We want the share of Zr replaced by Hf at which the lattice parameter a of ZrSiSe (P4/nmm) reaches 3.550 Å, within 0.001 Å, and we find it with PET-OMAD-S+D3(BJ) calculations in UPET 0.3.1. The runs are limited to 0, 25, 50, 75 and 100 %, and nothing in between.

Our first try is at 100 %, and it comes out at 3.541 Å.

Starting at an end of the range, we get a value that is too low. That leaves one direction to search in. 50 % comes next and gives 3.547 Å.

A straight line through the last two runs hits the target at about 25 %. The nearest setting we can use is 25 %, and it gives 3.550 Å.

This one lands close enough to 3.550 Å, inside the tolerance, and the search ends.